Out of 8 crystals of space group Fm-3m that contain bromine, which one has a band gap of 1.095 eV (within 0.070 eV)? To find out, we calculated the band gap for the candidates one after the other, using r2SCAN in GPAW 26.7.0.

We start from the volumes per atom of the candidates, which were calculated before:

| candidate | volume per atom (Å³) |
|---|---|
| Rb2TeBr6 | 35.578 |
| Ag2SnBr6 | 29.943 |
| K2TeBr6 | 34.423 |
| Cs2NaYBr6 | 36.458 |
| Cs2TeBrF6 | 24.975 |
| Cs2TeBr6 | 37.600 |
| Na2TeBr6 | 33.393 |
| K2CuSbBr6 | 31.729 |

Our choice was guided by earlier results for crystals of space group Fm-3m that contain bromine, where those with a larger volume per atom mostly also have a larger band gap.

For Rb2TeBr6, our first candidate, we get a band gap of 2.144 eV. This is too high, so next we tried a crystal with a smaller volume per atom: Na2TeBr6, whose volume per atom is 33.393 Å³. It gives 2.013 eV. The value is above the target, so we picked Ag2SnBr6, which has a smaller volume per atom (29.943 Å³). Its result is 1.134 eV. So this is the crystal we were looking for.